## Screening crystals that contain germanium by mean nearest-neighbour distance

The task is to find which of 12 crystals that contain germanium has a mean nearest-neighbour distance of 2.0331 Å, to within 0.0400 Å. Calculations with PBEsol in the unnamed code give the mean nearest-neighbour distance of one candidate at a time.

The table below lists the mean atomic mass of each candidate, which is already known.

\begin{tabular}{lr}
\hline
candidate & mean atomic mass (u) \\
\hline
GeO2 (Pbca) & 34.9 \\
SrAuGe3 (I4mm) & 100.5 \\
Ru2SiGe (P4/mmm) & 75.7 \\
TaGeC2 (R3m) & 69.4 \\
W2SiGe (P-6m2) & 117.1 \\
LiAuGe (P6\_3/mmc) & 92.2 \\
CaGe (Cmcm) & 56.4 \\
ZrTiGe2O8 (C222) & 34.4 \\
SiGeSn (C2/m) & 73.1 \\
ZnCu2GeS4 (I-4) & 49.2 \\
AlGePbH (P3m1) & 77.0 \\
LaInGe (P6\_3/mmc) & 108.8 \\
\hline
\end{tabular}

The choice follows a trend from earlier results for crystals that contain germanium: those with a higher mean atomic mass mostly have a larger mean nearest-neighbour distance. A calculation for AlGePbH, the first candidate, yields 2.1126 Å. Too high, so we pick a crystal with a lower mean atomic mass. The choice is TaGeC2, at 69.4 u, which gives 2.0202 Å. The search therefore ends with this crystal, after two runs.